# Screening tin-doped crystals for a desired substitution energy

The aim is to identify which of 11 tin-doped crystals has a substitution energy of 2.056 eV, to within 0.100 eV. The substitution energy is calculated with PBEsol in VASP 6.6.1, one candidate at a time. For each candidate, the distance to the site's neighbours has been determined in previous calculations, as summarised in the table below.

| candidate | crystal structure | defect | mean distance to neighbours (Å) |
|---|---|---|---|
| Hf2Ti6CN7 | I4/mmm | Sn-doped, cell of 32 atoms | 2.192 |
| In2Ge2O7 | Fd-3m | Sn-doped, cell of 44 atoms | 2.132 |
| Ti3AlCo4 | Im-3m | Sn-doped, cell of 32 atoms | 2.595 |
| GaBAs2 | R3m | Sn-doped, cell of 28 atoms | 2.536 |
| Al4GaInAs6 | C222 | Sn-doped, cell of 24 atoms | 2.625 |
| Na2Mn2SbAs | P4mm | Sn-doped, cell of 24 atoms | 2.609 |
| KNa3Al2In2 | P-4m2 | Sn-doped, cell of 32 atoms | 3.232 |
| ZnSiBiAs | R3m | Sn-doped, cell of 28 atoms | 2.567 |
| Ga3InN4 | P3m1 | Sn-doped, cell of 32 atoms | 2.077 |
| Sc2AlInN4 | P2/m | Sn-doped, cell of 32 atoms | 2.229 |
| TiNbAlC | P-6m2 | Sn-doped, cell of 32 atoms | 2.979 |

Among tin-doped crystals, a larger distance to the site's neighbours has generally been found to accompany a lower substitution energy in earlier results. The selection of candidates is guided accordingly.

1. As the first candidate, Sn-doped KNa3Al2In2 is calculated, yielding a substitution energy of -0.121 eV.
2. To raise the result, a candidate with a smaller distance to the site's neighbours is selected, namely Sn-doped Al4GaInAs6 (2.625 Å). It yields 2.036 eV.

As this value is within the tolerance of the target, the search is concluded, and this crystal is the one sought.